## Which of the crystals that contain germanium has the shear modulus I was after

The question is which of 12 crystals that contain germanium has a shear modulus of 20 GPa, within 3 GPa. I calculated the shear modulus one candidate at a time with PET-OMat-S in UPET. For each candidate, the formation energy is known from earlier calculations and is shown below.

| candidate | structure | formation energy (eV/atom) |
|---|---|---|
| TaMoSi3Ge | P4mm | -0.35 |
| ScGe3B3 | R3m | 0.37 |
| Zn2Ge2AsP3 | C2 | -0.20 |
| Pt2Ir2Si3Ge | Pm | -0.64 |
| Ti4Pd7Ge6 | Im-3m | -0.52 |
| Ti3Ir3Si2Ge | P-62m | -0.86 |
| Ti4AlSi4Ge3 | C2 | -0.45 |
| SiGe3Sn6Pb2 | C2 | 0.13 |
| CdGeBiN | P3m1 | 0.35 |
| Zn2GeSnAs4 | I-4 | -0.17 |
| Pd3PtSi3Ge | Cc | -0.52 |
| Zr10Ge7 | P-31m | -0.82 |

In earlier results for crystals that contain germanium, the ones with a higher formation energy mostly had a lower shear modulus, which is what I used here.

The first candidate is Zr10Ge7, and its shear modulus comes out as 66 GPa. Since the value is too high, the next choice is Zn2Ge2AsP3, whose formation energy is higher at -0.20 eV/atom. The result is 46 GPa. With the value too high, the next candidate is SiGe3Sn6Pb2, with a higher formation energy (0.13 eV/atom). It yields 22 GPa. So this is the crystal I was looking for.